Screening crystals that contain selenium for a target value of band gap

This section follows a search among 12 crystals that contain selenium for a band gap of 1.77 eV, within 0.06 eV, in which the candidates are calculated one at a time with LDA+U in VASP. The geometries on which these values rest were obtained earlier by relaxation with PBEsol. The table below lists the mean atomic mass, already known, for each of the candidates.

| candidate | mean atomic mass (u) |
|---|---|
| GaCuSe2 (I-42d) | 72.80 |
| InAgSe2 (I-42d) | 95.16 |
| InCuSe2 (I-42d) | 84.08 |
| Cu2HgSnSe4 (I-42m) | 95.28 |
| MnBi2Se4 (C2/m) | 112.68 |
| CrAgSeS (R3m) | 67.72 |
| Cu2ZnSnSe4 (I-42m) | 78.38 |
| KInSe2 (I-42d) | 77.97 |
| CdCu2SnSe4 (I-42m) | 84.26 |
| CaCu2SnSe4 (I-42m) | 75.22 |
| LiInSe2 (I-42d) | 69.93 |
| VSe (Cmcm) | 64.96 |

Earlier results for crystals that contain selenium show that those with a higher mean atomic mass mostly have a smaller band gap. This guides the choice among the candidates.

The first candidate is CrAgSeS, whose band gap comes out as 0.33 eV. As the last result is too low, we move to VSe, whose mean atomic mass is lower at 64.96 u, and obtain 1.74 eV. The value lies within the tolerance, so this is the crystal the search was meant to find.